We searched for the thickness of a film with (11-20) faces that gave TiSiC2 (P3m1) a surface energy of 2.49 J/m², within 0.01 J/m². The calculations used MACE-MPA-0+D3(BJ) in MACE 0.3.16. The answer had to come from runs at 4.9, 6.5, 8.1 and 9.7 Å. Those were the only settings allowed.

A first run at 8.1 Å came out at 2.40 J/m².
The result fell short. We needed a second point, so we ran at 6.5 Å. The value was 2.41 J/m².
The result improved but did not reach the target. At 4.9 Å, further along, we got 2.49 J/m².
The target was 2.49 J/m², and this result fell within the tolerance. The search ended.